We looked for the pressure that brings the lattice parameter a of Ba2Hf2SO5 (Pmmm) to 4.084 Å (tolerance 0.004 Å), calculating with PET-OMat-S in UPET. Calculations can only be run at the following settings: 0, 3, 6, 9 and 12 GPa.

We started at 6 GPa, which gives 4.124 Å. Because pressure usually shortens the lattice parameters, a result that is too high calls for a move towards 12 GPa. That run gives 4.083 Å. That meets the tolerance, and the search finishes after two runs.